**The biaxial strain in the (001) plane at which PbSe (rock salt) attains a chosen band gap**

For PbSe (rock salt), we searched for the biaxial strain in the (001) plane that brings the band gap to 0.62 eV, allowing a deviation of 0.01 eV, using r2SCAN as implemented in VASP. Runs are available at -1.6, -0.8, 0, +0.8 and +1.6 % and at no other settings.

Our first calculation was done at +1.6 %. It yields 0.75 eV. Because the first run was already at a limit of the range and came out too high, the remaining choices all fall on one side. +0.8 % was next in line and produced 0.71 eV. The linear estimate based on the last two runs is about −1.00 %. Running at −0.8 %, the nearest setting on offer, gives 0.62 eV. That result lies within the tolerance, and no further runs were needed. The search took three runs in total.